The aim is to find which of 9 crystals of space group Cmcm that contain nitrogen has an effective electron mass of 0.369 mₑ within 0.010 mₑ. Calculations with PBEsol in VASP 6.6.1 treat the candidates one after the other.

We list the band gap of all candidates, taken from earlier calculations, in the table below.

| candidate | band gap (eV) |
|---|---|
| Sb3N5 | 0.3 |
| Nb3N5 | 0.7 |
| YSc3InN5 | 0.3 |
| YSc2In2N5 | 0.5 |
| Sc2InN3 | 1.3 |
| Hf3N2O3 | 3.2 |
| Mg3VN3 | 0.5 |
| SrCaZnN2 | 0.8 |
| Ta3N5 | 1.1 |

For crystals of space group Cmcm that contain nitrogen, a larger band gap mostly goes with a larger effective electron mass in earlier results. We use this trend to choose the next candidate.

1. The first candidate is Sc2InN3, whose effective electron mass comes out at 0.535 mₑ.
2. A smaller band gap should lower the result, so we calculate Nb3N5, with 0.7 eV, and find 0.363 mₑ.

The crystal thus meets the target of 0.369 mₑ, and no further candidate is needed.